We look for a Young's modulus of 59.1 GPa, within 6.0 GPa, among 9 crystals of space group Immm. The candidates are calculated one after the other with SevenNet-l3i5, run in SevenNet. Earlier calculations provide a useful starting point. The table lists the volume per atom of every candidate.

```
candidate,volume per atom (Å³)
Sr2CaF6,15.81
AlMo3,15.61
CoPt2Si6,14.83
Nb3CrO8,12.18
Ca2Hf4ZnSnO12,12.90
Pb5Se4S,29.47
Zr2GeSnO8,12.26
MgZn3F8,11.99
HfV3O8,10.94
```

In earlier results for crystals of space group Immm, crystals with a larger volume per atom mostly show a lower Young's modulus. The choice of candidate follows this trend.

We begin with Zr2GeSnO8. Its Young's modulus comes out as 225.4 GPa. The value is above the target. We therefore choose Sr2CaF6, which has a larger volume per atom of 15.81 Å³, and obtain 83.8 GPa. We are above the target, so the next crystal should have a larger volume per atom. Pb5Se4S fits, with 29.47 Å³, and gives 56.7 GPa. This is within the tolerance of the target, so this crystal is the one we were looking for.